From 14 crystals of space group F-43m, a crystal is to be identified whose volume per atom is 11.75 Å³, within 0.60 Å³. The volume per atom is obtained one candidate at a time from PET-MAD-S 1.6 calculations in UPET 0.3.1. The candidates are listed below together with their known mean atomic mass.

| candidate | mean atomic mass (u) |
|---|---|
| Ta4InTe4Se4 | 128.1 |
| LiLu4AlSe8 | 97.5 |
| KBH4 | 9.0 |
| Zn2SeS | 60.4 |
| SiGe5N8 | 35.9 |
| CsRbPdCl6 | 59.7 |
| BaAlAuH6 | 40.8 |
| RbKWCl6 | 57.9 |
| KLaCd4 | 104.6 |
| LiLaHfTiO6 | 46.8 |
| TiAlAgPd | 72.3 |
| LiInIr4O8 | 72.8 |
| Li2AuSb | 83.2 |
| InCuAgPd | 98.2 |

Since earlier results for crystals of space group F-43m show that a higher mean atomic mass mostly accompanies a larger volume per atom, this relation serves as a guide in choosing among the candidates.

The first crystal calculated is Ta4InTe4Se4, with a result of 26.74 Å³.

As the value exceeds the target, the next candidate should have a lower mean atomic mass. This is CsRbPdCl6, at 59.7 u, which gives 29.15 Å³.

The value for CsRbPdCl6 departs from the target, contrary to expectation from the mean atomic mass. Other factors evidently play a part. The search proceeds. To lower the result, the search moves to a lower mean atomic mass: KBH4, with 9.0 u, gives 12.01 Å³.

The search is thus complete: this crystal meets the requirement within the tolerance.